Which of 12 crystals of space group I4/m has a density of states near the Fermi level of 0.376 states/eV per atom, within 0.020 states/eV per atom? The density of states near the Fermi level is calculated with PBE in GPAW 26.7.0, one candidate at a time.

Earlier calculations already provide the volume per atom for each candidate. These values are:

```
candidate  volume per atom (Å³)
Sn4O5                     16.68
Sr2TiOsS6                 20.79
Sr2TiNbO6                 12.77
Ni4Mo                     11.68
Li4RhH4                    9.00
RuSnPb2O6                 13.31
Ta4C5                     12.13
Re5As4                    16.98
Nb4N5                     11.26
Sr2PdIrO6                 13.31
CrAu4                     17.60
Sr2CoIrO6                 12.37
```

Earlier results for crystals of space group I4/m show that those with a larger volume per atom mostly have a higher density of states near the Fermi level. This guides the choice of candidates.

The first candidate is Sn4O5, with a density of states near the Fermi level of 0.424 states/eV per atom.

Too high. Next is RuSnPb2O6, whose volume per atom is smaller at 13.31 Å³. Result: 0.454 states/eV per atom.

For RuSnPb2O6, the rule of thumb fails: the result moved away from the target. The volume per atom alone does not settle the matter, so the search goes on. To bring the value down, Sr2CoIrO6 is chosen for its smaller volume per atom of 12.37 Å³. It yields 0.456 states/eV per atom.

The result for Sr2CoIrO6 moved away from the target, against the rule of thumb, so the volume per atom is not all that counts. The search continues. Since the value is above the target, the next candidate has a smaller volume per atom: Nb4N5 at 11.26 Å³, giving 0.214 states/eV per atom.

From a straight line through the last two points, the target lies at a volume per atom of about 12.00 Å³, so Ta4C5, the nearest remaining candidate at 12.13 Å³, is next and gives 0.377 states/eV per atom.

This is the crystal the search was looking for.